### Search over pressure for a target maximum zone-centre phonon frequency without LO shift of Zr5CuPb3 (P6_3/mcm)

The pressure giving a maximum zone-centre phonon frequency without LO shift of 200.88 cm⁻¹ ± 0.50 cm⁻¹ for Zr5CuPb3 (P6_3/mcm) is sought. Runs are made with MACE-MPA-0 in MACE. Only the settings 0, 0.5, 1 and 2 GPa are available for calculation.

Run 1, at 1 GPa: 205.80 cm⁻¹.

Result too high. A second setting, 0 GPa, is tested to fix the direction. It gives 201.22 cm⁻¹.

This is within the tolerance, and the search ends.